### Which of the crystals of space group Pmn2_1 reaches a chosen effective hole mass

Which of 12 crystals of space group Pmn2_1 has an effective hole mass of 1.179 mₑ, within 0.040 mₑ? We calculate the effective hole mass with rev-vdW-DF2 in Quantum ESPRESSO, one candidate at a time. Earlier calculations give the band gap of each candidate, as the following table lists.

```
candidate  band gap (eV)
GeSnPCl            0.923
SnPbTeSe           0.586
WMoO6              1.241
SiSnSe2F2          1.175
SiPbS2F2           1.583
Mo2Se3S            0.805
GeO                1.220
W2TeSe3            0.829
SiSnS2F2           1.151
Ge2NF              0.722
GeSnPI             0.882
SiSnTe2F2          0.497
```

Among crystals of space group Pmn2_1, a larger band gap mostly goes with a larger effective hole mass, as earlier results show. The search uses this relation to choose its candidates. We take WMoO6 first and obtain an effective hole mass of 1.815 mₑ. The value lies above the target. We therefore choose Mo2Se3S, with a smaller band gap of 0.805 eV, and obtain 0.953 mₑ. A linear estimate from the last two results places the target near a band gap of 0.919 eV. We take GeSnPCl, the closest of those left at 0.923 eV, and obtain 0.471 mₑ. Here GeSnPCl departs from the expected trend and moves away from the target, so more than the band gap matters. The search continues. We are below the target and move to SiSnSe2F2, whose band gap of 1.175 eV is larger. This gives 1.162 mₑ. This crystal matches the target 1.179 mₑ and ends the search after four runs.